The target is a density of 7.760 g/cm³ for MoSiGe (P3_212), within 0.020 g/cm³. We calculate with r2SCAN in VASP to locate the biaxial strain in the (11-20) plane that gives it. Runs are available at -1.5, -0.75, 0, +0.75 and +1.5 % and at no other setting.

The first run, at +1.5 %, gives 7.516 g/cm³. It is known that stretching a crystal usually lowers its density. As the present result is too low, the search continues with 0 % and finds 7.684 g/cm³.

The last two runs define a straight line that hits the target at about -0.68 %. We calculate at the nearest available setting, -0.75 %, which gives 7.770 g/cm³. This is within the tolerance, so the search ends.